Calculations with PBE+D3(BJ), performed in VASP 6.6.1, are used to determine the volume per atom at which the pressure of C (diamond) equals -26.7 GPa to within 2.0 GPa. Calculations are available only at the following settings: 5.456, 5.558, 5.626, 5.64, 5.794 and 6.012 Å³.

The initial setting is 5.64 Å³. This gives -1.1 GPa.
The result up to this point is too high. Given that a smaller volume means a higher pressure, the setting 5.794 Å³ is examined next. It gives -12.4 GPa.
The last two results, joined by a straight line, point to about 5.989 Å³. Calculation at the nearest available setting, 6.012 Å³, returns -25.5 GPa.
This is within the tolerance around the target, and no further runs are needed. The search required three runs in total.